This entry records a search over pressure for CaVO3 (cubic perovskite). The target is a mean nearest-neighbour distance of 2.0451 Å, within 0.0020 Å, and each run is a CHGNet 0.3.0 calculation in the chgnet package. The available runs cover 0, 3, 6, 9 and 12 GPa and nothing in between.

The run at 0 GPa comes out at 2.0834 Å.
With the value too high, I used what is known from physics: pressure usually brings the atoms closer together. That pointed me to 3 GPa, and the run gave 2.0722 Å.
A straight line through the last two runs reaches the target at about 10.3 GPa. The nearest setting available is 9 GPa, which gives 2.0555 Å.
The linear estimate from the last two points is 12.7 GPa. I take 12 GPa as the nearest available setting. It gives 2.0450 Å.
This lies close enough to the target of 2.0451 Å, and I stopped after four runs.